Search over pressure for the band gap of ZnSnO2 (P4mm)

Goal: find the pressure at which the band gap of ZnSnO2 (P4mm) reaches 0.493 eV, within 0.040 eV. Calculated with PBEsol+D3 in PySCF. Relaxation was done separately, with PBE+D3(BJ). We can compute at 0, 2, 4 and 6 GPa and at no other settings.

First calculation at 0 GPa gives 1.381 eV.

Too high at the first run, which sat at the edge of the settings. So we can only go one way. The next run uses 2 GPa. Result: 1.011 eV.

A line through the last two points hits the target near 4.8 GPa. Closest option is 4 GPa. Got 0.722 eV.

From a straight line through the last two results: about 5.6 GPa. Nearest setting, 6 GPa, gives 0.482 eV.

This is within the tolerance of the target. The search ends.